**How to pick, from crystals that contain magnesium, a crystal with a given minimum direct gap**

The task is to pick out, from 11 crystals that contain magnesium, one that has a minimum direct gap of 4.7 eV within 0.1 eV. We calculate the minimum direct gap for a single candidate at a time with HSE06@PBE, run in GPAW 26.7.0. The structures used here were not relaxed with the same method but had been relaxed beforehand with r2SCAN. Before calculating anything, we collect the known mean atomic mass of every candidate in a table.

\begin{tabular}{lrr}
\hline
candidate & structure & mean atomic mass (u) \\
\hline
MgCd2Te2Se & Cm & 97 \\
MgZn2Te3 & Imm2 & 90 \\
MgZn3Cl8 & Immm & 42 \\
MgPbS2 & P3m1 & 74 \\
MgCd5SeS5 & Cm & 69 \\
MgHfAl2O6 & P4/mmm & 35 \\
Mg2Cd3Hg3S8 & P222 & 78 \\
MgZnCdHg3Te6 & P1 & 131 \\
MgCdPb2O4 & Pm & 77 \\
Mg2SeS & P4/mmm & 40 \\
MgCdHgTe3 & Imm2 & 120 \\
\hline
\end{tabular}

For crystals that contain magnesium, earlier results suggest that a higher mean atomic mass usually goes together with a smaller minimum direct gap. This gives us a useful hint about which candidate to try next.

Our first choice is MgZn2Te3. Its minimum direct gap turns out to be 2.4 eV. That falls short of the target, so we move to a lower mean atomic mass and calculate MgHfAl2O6 (35 u). The result is 4.7 eV. Since this result falls within the tolerance, we have found the crystal that matches 4.7 eV, after two runs.